Target: a longitudinal speed of sound of 6.05 km/s, within 0.20 km/s. Candidates: 8 crystals of four elements. Method: PET-OMat-S in UPET, one candidate per run.

Known mean atomic masses of the candidates:

```
candidate,structure,mean atomic mass (u)
V2NiPdSi2,R3m,54
TiVCrN3,P3m1,32
Ti2Al3PtRu4,R3m,78
MgCd2Se2S,Cmc2_1,73
Zn4CdSe3S2,I-4m2,67
YAl10InN12,P-1,27
Al2In2AsN5,R3m,43
Cd5TeSe3S,Pm,96
```

The choice draws on earlier results for crystals of four elements: there, a higher mean atomic mass usually comes with a lower longitudinal speed of sound.

The first run, on Cd5TeSe3S, yields 3.48 km/s. This is too low, so the next candidate has a lower mean atomic mass: Zn4CdSe3S2, at 67 u. It gives 4.37 km/s. The value falls short of the target, which points to a lower mean atomic mass. Al2In2AsN5, with 43 u, gives 6.06 km/s. With this result, the crystal sought is found after three runs.